This search covers 12 crystals that contain hafnium. The target is a formation energy of -0.9765 eV/atom, within 0.0800 eV/atom. PBE calculations in the unnamed plane-wave code are run for one candidate at a time. The known mean atomic mass of each candidate is given in the following table.

```json
[
  {"candidate": "SrHfAl2O6", "structure": "P4/mmm", "mean atomic mass (u)": 41.61},
  {"candidate": "Zr2HfGeSe8", "structure": "Pmm2", "mean atomic mass (u)": 88.78},
  {"candidate": "Sr2HfSnO6", "structure": "I4/m", "mean atomic mass (u)": 56.84},
  {"candidate": "HfO2", "structure": "Pca2_1", "mean atomic mass (u)": 70.16},
  {"candidate": "HfSn3O8", "structure": "Pm", "mean atomic mass (u)": 55.22},
  {"candidate": "HfN", "structure": "rock salt", "mean atomic mass (u)": 96.25},
  {"candidate": "Zr2HfSnO8", "structure": "Pmm2", "mean atomic mass (u)": 50.64},
  {"candidate": "HfTiSbP", "structure": "P-6m2", "mean atomic mass (u)": 94.77},
  {"candidate": "Zr3HfSi4", "structure": "Pmm2", "mean atomic mass (u)": 70.56},
  {"candidate": "ZrHf2N4", "structure": "Pm", "mean atomic mass (u)": 72.03},
  {"candidate": "HfTi2PbO6", "structure": "R32", "mean atomic mass (u)": 57.74},
  {"candidate": "HfSn3O8", "structure": "I-42m", "mean atomic mass (u)": 55.22}
]
```

Within crystals that contain hafnium, the mean atomic masses and formation energies from earlier results mostly rise together. A higher mean atomic mass thus points to a higher formation energy. This guides which candidate is tried next.

Candidate one is HfO2. Its calculated formation energy is -3.4338 eV/atom. This is too low. A crystal with a higher mean atomic mass is next: HfTiSbP, with 94.77 u. It gives -0.9486 eV/atom. This is the crystal that was looked for. No further candidates need to be checked.